The aim was to find the pressure at which the band gap of Cs2TiBr3Cl3 (R3m) reached 1.64 eV, within 0.02 eV. This was determined by calculations with TPSS in Quantum ESPRESSO. The calculations used structures that had previously been relaxed with PBEsol. The calculations were restricted to 0, 1.5, 3 and 4.5 GPa, and no other settings were available.

The search began at 0 GPa, where the result was 1.85 eV. Because the opening run sat at an extreme of the range and its result exceeded the target, the search continued from the one side left open. Setting 3 GPa was tried next and yielded 1.63 eV. The value was within the tolerance, so the search concluded after two runs. Interpolated between the runs, a value of exactly 1.64 eV corresponded to about 2.86 GPa.